The question is which biaxial strain in the (0001) plane gives ZnS (P6_3mc) a strain normal to the plane of -0.460 %, within 0.100 %. It was answered by calculations with PBEsol in GPAW 26.7.0. Calculations are available only at the following settings: -1.6, -0.8, +0.8 and +1.6 %.

Starting from +1.6 %, the first result is -0.999 %.

The value so far is too low. Since a crystal that is stretched in a plane usually gets thinner across it, the next setting to try is +0.8 %, which gives -0.505 %. That is close enough to the target of -0.460 %, and the search ends.